**Biaxial strain in the (100) plane as a control parameter for the band gap of ZrTiO4 (Cmmm)**

This section determines the biaxial strain in the (100) plane at which the band gap of ZrTiO4 (Cmmm) equals 2.65 eV to within 0.01 eV, using LAK calculations in VASP 6.6.1. The crystal structures used here had previously been relaxed with PBEsol. Within the present scheme, calculations are possible exclusively at -1.6, -0.8, 0, +0.8 and +1.6 %.

The initial run is made at 0 % and yields 2.67 eV. This is too high, and a single run does not show in which direction to move. A second run is therefore made at -1.6 %, giving 2.71 eV. From a linear estimate based on the last two runs, the target lies at about +0.80 %. The next run is therefore made at +0.8 %, the nearest available setting, and gives 2.65 eV. This meets the target: at +0.8 % the value is 2.65 eV, after three runs in total.